The question addressed is which of 10 films that contain tantalum reaches an ionisation energy of 7.847 eV, within 0.090 eV. The ionisation energy is obtained candidate by candidate from HSE06@PBE calculations in GPAW. All structures were first relaxed using r2SCAN, and the present calculations were performed on these relaxed structures.

The table below lists the band gap of the candidates, taken from earlier calculations.

```
candidate        crystal structure    film  band gap (eV)
LaTaSiGeO8(100)              I-4m2  10.4 Å           4.43
Ta2O5(010)                    Pmmn  13.0 Å           2.89
TaInO4(001)                   P2/c   7.8 Å           4.34
TaRhO4(110)                 I4_1md   9.5 Å           2.18
TaTlS3(010)                   Pnma   3.5 Å           2.36
TaAlO4(110)                 I4_1md   9.2 Å           5.00
MgTaNbO6(100)              P-42_1m   9.5 Å           4.84
NaTaN2(11-20)                 R-3m   4.7 Å           1.73
TaNbO5(010)                 P2_1/m   9.6 Å           4.07
LaTaO4(010)                   P2/c  17.0 Å           5.91
```

Among films that contain tantalum, a larger band gap has in earlier results mostly gone with a higher ionisation energy, and the selection is guided accordingly. The search begins with TaNbO5(010), which gives 7.359 eV. The value is below the target. A larger band gap is therefore sought, and LaTaSiGeO8(100) (4.43 eV) is calculated next, giving 8.028 eV. According to a linear estimate based on the last two results, the target corresponds to a band gap of about 4.33 eV. TaInO4(001), at 4.34 eV, is the closest candidate remaining and gives 7.841 eV. This crystal therefore meets the target of 7.847 eV, and the search concludes after three runs.